# Finding the strain along [0001] under uniaxial stress that gives MoN (NiAs type) a chosen uniaxial stress

We look for the strain along [0001] under uniaxial stress at which the uniaxial stress of MoN (NiAs type) reaches 12.816 GPa within 2.000 GPa, and answer this with PBE calculations in GPAW 26.7.0. The available settings are -2.4, -1.2, +1.2 and +2.4 %, and no others.

A first calculation at −1.2 % gives −7.853 GPa. The value so far is too low. Since more stretching needs more tensile stress, the next run moves to +1.2 %, which gives 7.247 GPa.

A straight line through the two latest results crosses the target near +2.1 %. We therefore calculate at +2.4 %, the nearest setting, and get 14.190 GPa. The value falls within the tolerance, and the search concludes here.